## Screening of crystals of space group P-43m for a given band gap

This search looks for a band gap of 2.74 eV, within 0.10 eV, among 11 crystals of space group P-43m. Each candidate is calculated in turn with revPBE in GPAW 26.7.0. The crystal structures were relaxed beforehand with PBE.

Each candidate is listed with its known mean atomic mass.

```
candidate,mean atomic mass (u)
GeC7,19.6
Rb4VS4,57.9
SiC7,14.0
SnC7,25.3
Zn3Hg3P4,92.2
B4PN3,14.5
Mg3ZnTe4,81.1
MgZn3Te4,91.4
Mg3Zn3P4,39.3
B4P3N,18.8
GaCuSi,53.8
```

Previous results on crystals of space group P-43m indicate that the band gap is mostly smaller where the mean atomic mass is higher. The search relies on this trend. The first candidate is Zn3Hg3P4. Its band gap comes out as 0.00 eV. Since the value is below the target, we try SiC7, with a lower mean atomic mass of 14.0 u. This gives 2.74 eV. The search is complete after two runs, as this crystal meets the target within the tolerance.